The task is to find a maximum zone-centre phonon frequency without LO shift of 773.8 cm⁻¹, within 20.0 cm⁻¹, among 17 crystals of space group Pmm2. Candidates are calculated one at a time using SevenNet-l3i5+D3(BJ) in SevenNet. We start from the mean atomic mass of each candidate, already available and shown below.

| candidate | mean atomic mass (u) |
|---|---|
| BaSrZr2O6 | 50 |
| GaInSbP | 84 |
| SrHf2PbO6 | 75 |
| TiSnPb2O6 | 68 |
| NaZr2AlO6 | 33 |
| ZrSnPb2O6 | 72 |
| MgSn5O6 | 59 |
| MgSn3O4 | 56 |
| GaInAsP | 73 |
| ZnSnO2 | 54 |
| ZrTiPb2O6 | 65 |
| HfTiPb2O6 | 74 |
| ZnCdTeSe | 96 |
| Mg2TiSnO6 | 31 |
| Sr2HfTiO6 | 50 |
| Mg2HfTiO6 | 37 |
| Ba2SrTi3O9 | 43 |

In earlier results for crystals of space group Pmm2, the mean atomic mass and the maximum zone-centre phonon frequency without LO shift mostly moved in opposite directions, with a higher mean atomic mass matching a lower maximum zone-centre phonon frequency without LO shift. This informs which candidate comes next. We begin with Mg2TiSnO6, which gives 813.5 cm⁻¹. Since the value is above the target, we turn to NaZr2AlO6, with a higher mean atomic mass of 33 u. It returns 757.9 cm⁻¹. That meets the target of 773.8 cm⁻¹ within the tolerance. The search ends here, after two runs.